Goal: a volume per atom of 12.23 Å³, within 0.20 Å³. Candidates: 12 crystals that contain cobalt. Method: PET-OMat-S in UPET, one candidate per run.

The mean atomic mass is already known for each candidate. The table lists it.

| candidate | mean atomic mass (u) |
|---|---|
| CoSb2 (Pnnm) | 101 |
| TiCo2 (cubic Laves) | 55 |
| Fe2Co5Ni2Si (P4/mmm) | 55 |
| Mn4Co3Pd (P4/mmm) | 63 |
| CoCu2RhIr2 (Pmm2) | 112 |
| CoCuGe2 (Pnnm) | 67 |
| GaCoAgAu (P4mm) | 108 |
| Ti2CoAuP2 (Pmn2_1) | 69 |
| CoNiSi2 (Pmc2_1) | 43 |
| Ti3Co3SiGe2 (P-6) | 55 |
| Hf2CoNiSi2 (R3m) | 88 |
| TaCoNiRu (F-43m) | 100 |

We use a trend from earlier results. In crystals that contain cobalt, the volume per atom is mostly larger when the mean atomic mass is higher.

1. The first candidate is Mn4Co3Pd. Its volume per atom comes out at 12.51 Å³.
2. The result is above the target. Next: a crystal with a lower mean atomic mass, namely TiCo2 (55 u). Result: 12.23 Å³.

This is the crystal we wanted. It took two runs.